A target Fermi velocity among crystals that contain indium

Which of 8 crystals that contain indium has a Fermi velocity of 4.2 ×10⁵ m/s, within 0.2 ×10⁵ m/s? To find out, I calculated the Fermi velocity with PBE+D3 in Quantum ESPRESSO 7.5 for one candidate after another. The geometries were relaxed with PBEsol in a separate step before I ran these calculations. Each candidate is listed below with its mean atomic mass, known in advance.

| candidate | structure | mean atomic mass (u) |
|---|---|---|
| AgInTe2 | R-3m | 119.5 |
| ZnInAs | half-Heusler | 85.0 |
| GaInAsN | R3m | 68.4 |
| InAuTe2 | R-3m | 141.7 |
| In2AsN | P3m1 | 79.6 |
| LiInTe2 | R-3m | 94.2 |
| InCuTe2 | R-3m | 108.4 |
| InAgSn | Amm2 | 113.8 |

The choice of candidates follows earlier results for crystals that contain indium: there, those whose mean atomic mass is higher mostly have a Fermi velocity that is higher as well.

I calculated InAuTe2 first. The result was 7.9 ×10⁵ m/s. The result was above the target, so the next run was InCuTe2, with its lower mean atomic mass of 108.4 u. It gave 6.6 ×10⁵ m/s. Too high. I picked ZnInAs next, with a lower mean atomic mass of 85.0 u, and obtained 8.4 ×10⁵ m/s. The result for ZnInAs moved away from the target, against the rule of thumb, so the mean atomic mass is not all that counts here. I carried on with the search regardless. To bring the value down, I turned to a crystal with a lower mean atomic mass. That was GaInAsN, at 68.4 u, which gave 4.2 ×10⁵ m/s. That matches the target of 4.2 ×10⁵ m/s within the tolerance, which makes this crystal the one sought. The search took four runs.